Using r2SCAN in GPAW 26.7.0, we calculate the maximum zone-centre phonon frequency without LO shift of 10 crystals that contain iridium one at a time until we find one at 164.64 cm⁻¹, within 10.00 cm⁻¹. Previous calculations supply the volume per atom of each candidate. They are summarised in the following table.

```
candidate,volume per atom (Å³)
IrSi2 (fluorite),15.28
Al2RhIr (P4/mmm),13.43
MgAlIr2 (Heusler),13.96
MgIr2Si (Heusler),13.42
GaIr3 (Cu3Au type),14.26
Al2CoIr (Heusler),12.55
TaIr3 (Cu3Au type),14.85
LiZn2Ir (Heusler),13.36
IrPb (P6/mmm),21.34
NiIrSi4 (P4/mmm),14.18
```

A useful guide comes from earlier results for crystals that contain iridium: where the volume per atom is larger, the maximum zone-centre phonon frequency without LO shift is mostly lower.

The first candidate is Al2RhIr, and its maximum zone-centre phonon frequency without LO shift comes out as 425.30 cm⁻¹.

The target lies lower, so we went to a crystal with a larger volume per atom: IrPb, at 21.34 Å³, which gives 168.73 cm⁻¹.

With this value inside the tolerance, the search is complete and this crystal is the answer.